Objective: find the biaxial strain in the (001) plane at which the density of CdS (zinc blende) reaches 4.77 g/cm³ within 0.01 g/cm³. Each run is a revTPSS calculation in VASP 6.6.1. Runs are available only at the following settings: -3.6, -2.4, -1.2 and 0 %.

At -1.2 %, the calculated value is 4.69 g/cm³.

Because stretching a crystal usually lowers its density, and the value obtained so far is too low, the search moves to -2.4 %. This run gives 4.73 g/cm³.

The last two results, joined by a straight line, put the target near -3.6 %. The run is made at -3.6 %, the closest available setting, and gives 4.77 g/cm³.

The search is terminated: the tolerance is satisfied after three runs.